**Matching a target density of states near the Fermi level within crystals of space group P3m1**

Which of 11 crystals of space group P3m1 has a density of states near the Fermi level of 0.43 states/eV per atom, within 0.02 states/eV per atom? Density of states near the Fermi level is calculated one candidate at a time with PBE in SIESTA.

Earlier calculations give the volume per atom of each candidate:

```
candidate,volume per atom (Å³)
ZrW3N4,12.8
NiAuSnBi,22.0
MnFeNi,10.6
TaMoCN,10.8
AlGaAsP3,22.8
Hg2AsCl,31.5
ZrWC,14.5
AlGaSbP3,24.4
CuAgPt,15.1
Cr2WMoN4,9.2
Al2InBSb4,29.1
```

The choice is guided by earlier results for crystals of space group P3m1: where the volume per atom is larger, the density of states near the Fermi level is mostly lower.

First candidate: ZrW3N4, density of states near the Fermi level 0.60 states/eV per atom. The result is too high, so CuAgPt follows, its volume per atom larger at 15.1 Å³. Result 0.38 states/eV per atom. Linear estimate from the last two results: volume per atom about 14.6 Å³. Closest remaining is ZrWC, at 14.5 Å³, giving 0.49 states/eV per atom. For the wanted crystal, the search rule and the results so far give a volume per atom between 14.5 Å³ and 15.1 Å³. All untried candidates lie outside this range, so the search ends without a match. CuAgPt came closest, at 0.38 states/eV per atom.